We wanted to find the share of Te replaced by S at which the volume per atom of Mg3CdTe3Se (Pmm2) came to 31.9 Å³, within 0.4 Å³, and answered this with PBEsol calculations in VASP 6.6.1. Only 0, 33.3, 66.7 and 100 % were open to calculation, so the answer had to be chosen from among these values.

We began at 100 % and obtained 23.9 Å³. With the first run at the end of the available range and its result too low, every remaining candidate lay on one side. We took 33.3 % next and obtained 28.9 Å³. The result had moved towards the target without reaching it, so 0 % was tried next, with 31.8 Å³ as the result. The value was within the tolerance of the target, which ended the search.